At which share of Y replaced by Bi does the mean nearest-neighbour distance of YCuO2 (R-3m) reach 1.942 Å, within 0.001 Å? We answer this with r2SCAN calculations in VASP 6.6.1. The choice is restricted to the settings 0, 33.3, 66.7 and 100 %, since runs are possible at these values only.

The search begins at 0 %, with a result of 1.933 Å.

With the first run already at an end of the range and its value too low, there was just one direction left to go. Moving that way to 33.3 % gave 1.942 Å.

That is within the tolerance, so the search stops here.